From 11 crystals that contain aluminium, a crystal with a Debye temperature of 122.3 K, within 10.0 K, was sought. Each candidate was calculated individually with PBE in GPAW.

Values of the volume per atom from earlier calculations are given for all candidates in the table that follows.

\begin{tabular}{lr}
\hline
candidate & volume per atom (Å³) \\
\hline
AlIn3N4 (P3m1) & 14.610 \\
Cs2AlAgBr6 (Fm-3m) & 32.764 \\
AlAgSeS (I2\_12\_12\_1) & 23.403 \\
AlNiCu2 (P2/m) & 12.217 \\
AlP (wurtzite) & 20.926 \\
GaAlSb2 (P3m1) & 29.981 \\
LuAl2 (cubic Laves) & 19.387 \\
Al3InO6 (R3) & 9.779 \\
AlGa2Sb3 (I-4m2) & 30.014 \\
TaMnAlRh (F-43m) & 14.210 \\
AlInCu2O4 (C2/m) & 12.265 \\
\hline
\end{tabular}

Earlier results for crystals that contain aluminium had shown a tendency for those with a larger volume per atom to have a lower Debye temperature, and the search made use of this.

For Al3InO6, the first crystal calculated, the result was 728.0 K. Since the value exceeded the target, the next candidate had a larger volume per atom. This was Cs2AlAgBr6 (32.764 Å³), which gave 121.9 K. This crystal met the requirement, and the search ended after two runs.